**Biaxial strain in the (0001) plane needed for a given mean nearest-neighbour distance in SiGe3Sn4 (P3m1)**

Calculations with PBEsol, run in GPAW, were used to find the biaxial strain in the (0001) plane that brings the mean nearest-neighbour distance of SiGe3Sn4 (P3m1) to 2.592 Å, allowing a deviation of 0.002 Å. Calculations for this entry are available only at -1.5, 0, +1.5 and +3 %.

At 0 %, the starting point, the calculation yields 2.568 Å. Given that stretching a crystal usually moves its atoms apart, a result that is too low calls for a move toward +3 %. The run there gives 2.593 Å. This meets the target of 2.592 Å within the tolerance, and the search is complete.